Suppose we want the maximum gap near the Fermi level of AlP (wurtzite) to be 1.4 eV, give or take 0.1 eV. What share of Al replaced by Sn is needed? Calculations with LDA, using GPAW, will tell us. Only the following settings are available for the runs: 0, 5.56, 12.5 and 25 %.

A first run at 0 % returns 1.8 eV. Our first run sat at one end of the range of settings, and the value it gave was too high. The only way forward is towards the other end, so we try 12.5 % next and obtain 1.1 eV.

A straight line through the last two runs reaches the target at about 7.1 %. The nearest setting available is 5.56 %, which gives 1.4 eV. This is within the tolerance, so the search ends here.